Question: which share of Nb replaced by Ta brings the elastic constant C33 of Rb2KNb3O9 (P3m1) to 202 GPa, within 3 GPa? Method: HSE06 in the unnamed code. No setting other than 0, 33.3, 66.7 and 100 % is open for a run.

The first calculation is done at 66.7 %. It gives 241 GPa. The result is too high. With only one point, the direction is unknown. A second run at 100 % gives 264 GPa. By a straight line through the last two results, the target lies at about 10 %. 0 % is the nearest setting that can be used. It gives 202 GPa. The result meets the target within the tolerance. No further runs are needed.